Task: among 11 crystals of two elements, find one with a maximum zone-centre phonon frequency without LO shift of 1104.3 cm⁻¹, within 80.0 cm⁻¹. Each candidate is calculated separately with r2SCAN+D3(BJ) in the unnamed code. For each candidate, the volume per atom was obtained in earlier calculations. The values are collected here.

| candidate | structure | volume per atom (Å³) |
|---|---|---|
| HC2 | P2_1/c | 9.447 |
| SiO2 | CdI2 type | 9.342 |
| In2Te3 | Cmc2_1 | 34.032 |
| C11F7 | C2/m | 12.087 |
| VS2 | P6_3/mmc | 17.460 |
| YCl | P-3m1 | 27.706 |
| BN | zinc blende | 5.839 |
| Te2C | Pbcn | 34.944 |
| HfO2 | CdI2 type | 13.895 |
| In2Se3 | Cmc2_1 | 27.260 |
| SiTe2 | CdI2 type | 27.756 |

For crystals of two elements, the volume per atom and the maximum zone-centre phonon frequency without LO shift mostly move in opposite directions in earlier results, with a larger volume per atom going with a lower maximum zone-centre phonon frequency without LO shift. The choice below follows this.

The search begins with HfO2, whose maximum zone-centre phonon frequency without LO shift is 568.3 cm⁻¹. That is too low, so the next candidate should have a smaller volume per atom: SiO2, with 9.342 Å³. It gives 864.4 cm⁻¹. With the value below the target, BN is chosen for its smaller volume per atom of 5.839 Å³. It yields 1052.3 cm⁻¹. Here the search ends, since this is the crystal we wanted.